**Crystals that contain sulfur: picking one by its mean nearest-neighbour distance**

Out of 12 crystals that contain sulfur, we look for one with a mean nearest-neighbour distance of 2.7425 Å, within 0.0200 Å, and compute the mean nearest-neighbour distance one candidate at a time with r2SCAN in GPAW 26.7.0. The mean atomic mass is known for each crystal, and we list it below:

\begin{tabular}{lrr}
\hline
candidate & structure & mean atomic mass (u) \\
\hline
Zn3SeS2 & P6\_3mc & 56.54 \\
LiInS2 & I-42d & 46.47 \\
GeSnS2 & P4/mmm & 63.86 \\
MgCu2S2 & I4/mmm & 43.10 \\
AlCdS2Cl & P2/m & 47.79 \\
MgCd2Se2S & P3m1 & 73.19 \\
Na3AsS4 & P-43m & 34.02 \\
Y4P2S3 & P-6m2 & 57.08 \\
KLiS & P6\_3/mmc & 26.03 \\
In2TeS & P4/mmm & 97.32 \\
Ba2SO & Pmma & 80.68 \\
HfTiPt2S8 & C2/m & 72.75 \\
\hline
\end{tabular}

Here the mean atomic mass helps us. For crystals that contain sulfur, earlier results show that a higher mean atomic mass mostly means a larger mean nearest-neighbour distance, so we pick candidates accordingly.

The first candidate is AlCdS2Cl, which gives 2.4439 Å.

That is too low, so we pick a crystal with a higher mean atomic mass: MgCd2Se2S, at 73.19 u, which gives 2.7432 Å.

Here we find it: this is the crystal we are after.